The question was which of these 12 crystals of three elements has a mean nearest-neighbour distance of 2.8479 Å, give or take 0.0400 Å. I ran the candidates one by one with vdW-DF-cx in SIESTA. The mean atomic mass is already known for every candidate. Here it is:

| candidate | structure | mean atomic mass (u) |
|---|---|---|
| PbSnS2 | Pmc2_1 | 97.5 |
| HgZnTe2 | R-3m | 130.3 |
| HfSi2O6 | C222 | 36.7 |
| LiGaTe2 | I4/mcm | 83.0 |
| Ti2NbN3 | Cmmm | 38.4 |
| GePbO2 | P4mm | 78.0 |
| Ag5Au4Sn3 | P3m1 | 140.3 |
| Na2NiF6 | Fm-3m | 24.3 |
| Hf2Al3Au | R-3m | 105.8 |
| NbO2F | Amm2 | 36.0 |
| Cd2HgTe3 | I-4m2 | 134.7 |
| Ca3SeO2 | I4/mmm | 38.5 |

Earlier results help here. For crystals of three elements, those with a higher mean atomic mass mostly show a larger mean nearest-neighbour distance. So the mean atomic mass guides the search. The first run was for HfSi2O6. It gave a mean nearest-neighbour distance of 1.6689 Å. The value was too low, so the next candidate needed a higher mean atomic mass. Ag5Au4Sn3 has 140.3 u. Its result was 2.8925 Å. A straight line through the two latest results hits the target at a mean atomic mass of about 136.5 u. The best match left is Cd2HgTe3, at 134.7 u, and it gave 2.8433 Å. That matches 2.8479 Å within the tolerance. This is the one. It took three runs.